For Rb2Se (antifluorite), we look for the share of Se replaced by Te that gives an entropy at 298 K of 51.94 J/(K·mol of atoms) (within 0.20 J/(K·mol of atoms)). Calculations with PBEsol in VASP 6.6.1 will tell us. Keep in mind that we cannot pick any setting we like. Runs exist for 0, 33.3, 66.7 and 100 % and nothing else.

We begin with a run at 33.3 %. It returns 53.24 J/(K·mol of atoms). We are too high, and one point says nothing about the slope. Next we run at 0 %, and get 51.92 J/(K·mol of atoms). That meets the tolerance. No further runs are needed.